The task is to identify, from 11 crystals that contain silicon, a crystal whose band gap equals 7.09 eV within 0.20 eV. I proceed candidate by candidate, calculating the band gap with G0W0@PBE in VASP 6.6.1. The atomic positions and cell shapes are those obtained by an earlier relaxation with PBEsol. The table below gives the mean atomic mass of every candidate, which was known before the search began.

| candidate | structure | mean atomic mass (u) |
|---|---|---|
| Ca2TiSiO6 | P4/mmm | 25.21 |
| Si2Ge3Sn | Imm2 | 65.46 |
| TiSi2GeN4O2 | P1 | 26.47 |
| Y2Si2O7 | C2/m | 31.45 |
| ZnSiN2 | R3m | 30.37 |
| TiSi3O8 | Cmmm | 21.68 |
| ZrHfSiGeO8 | Pm | 41.54 |
| V2Co2SiGe | P-4m2 | 53.41 |
| Si2N2O | Cmc2_1 | 20.04 |
| ZnSiO3 | Cm | 28.29 |
| Si5PbC6 | P31m | 34.97 |

My choice is guided by earlier results for crystals that contain silicon, in which those with a higher mean atomic mass mostly show a smaller band gap. I began with TiSi3O8, for which the band gap comes out as 4.07 eV. Since the value falls short of the target, the next candidate should have a lower mean atomic mass. I chose Si2N2O (20.04 u) and obtained 7.09 eV. This crystal is the one sought, and two runs were enough to find it.